The aim here is to find at which biaxial strain in the (001) plane the volume per atom of GaIn3N4 (Pm) comes to 14.263 Å³, within 0.030 Å³. I answer this with PET-MAD-S 1.6 calculations in UPET. Calculations can be carried out only at the following settings: -1, 0, +1 and +2 %.

The first run, at 0 %, gave 14.441 Å³.

It is known that stretching a crystal usually gives it more volume. As my value so far was too high, I moved to -1 %, where the calculation gave 14.274 Å³.

I consider the search complete at -1 %, where I obtain 14.274 Å³. In all, it required two runs.